# Finding the biaxial strain in the (11-20) plane that gives Mg2Zn3CdO6 (P3m1) the wanted band gap

At which biaxial strain in the (11-20) plane does the band gap of Mg2Zn3CdO6 (P3m1) come to 1.069 eV, within 0.020 eV? Calculations with PBEsol in the unnamed plane-wave code answer this. Runs are possible at -2.4, -1.2, 0, +1.2 and +2.4 % and at no other setting.

The first run, at 0 %, gives 1.318 eV.

The value is above the target. With only one run it is not yet clear which direction lowers it, so the next run is at +1.2 %, which gives 1.189 eV.

A linear estimate from the last two runs puts the target at about +2.3 %. We run the nearest available setting, +2.4 %, and get 1.057 eV.

This meets the tolerance, and no further runs are needed.